The goal is a volume per atom of 11.67 Å³ for LuGaO3 (P6_3/mmc), within 0.01 Å³. The setting varied is the biaxial strain in the (11-20) plane. Calculations use PET-MAD-S 1.6 in UPET 0.3.1. Runs are possible only at the following settings: -2.4, -1.6, -0.8 and 0 %.

The search starts at 0 %. The result is 11.85 Å³. The value so far is too high. Since stretching a crystal usually gives it more volume, the next setting is taken from the side this points to. That setting is −0.8 %. It gives 11.76 Å³. Fitting a straight line to the last two runs gives an estimate of −1.60 %. The run is made at −1.6 %, the nearest available setting. The result is 11.67 Å³. The result matches the target of 11.67 Å³ within the tolerance. No further runs are needed.